The density of 13 crystals of space group P2/m is calculated one candidate at a time, with PBE in the unnamed plane-wave code, until one reaches 8.6 g/cm³ within 0.3 g/cm³.

The following table gives the known mean atomic mass of each candidate.

\begin{tabular}{lr}
\hline
candidate & mean atomic mass (u) \\
\hline
NbRu & 97 \\
Zn4HO4 & 36 \\
Hf4O3 & 109 \\
SrMgTa3Sb & 129 \\
ZnS4 & 39 \\
TiMoSe4 & 77 \\
In3SbAs2 & 103 \\
Se & 79 \\
BaHgI4 & 141 \\
C & 12 \\
TiPdSe4 & 78 \\
Sb5P2 & 96 \\
TiAl5 & 30 \\
\hline
\end{tabular}

Within crystals of space group P2/m, earlier results show mean atomic mass and density mostly rising together, a higher mean atomic mass with a higher density. This guides the search. The search starts with Se, which gives 4.4 g/cm³. The value lies below the target, so SrMgTa3Sb is chosen for its higher mean atomic mass, 129 u. It yields 8.8 g/cm³. This is within the tolerance, and the search stops at this crystal after two runs.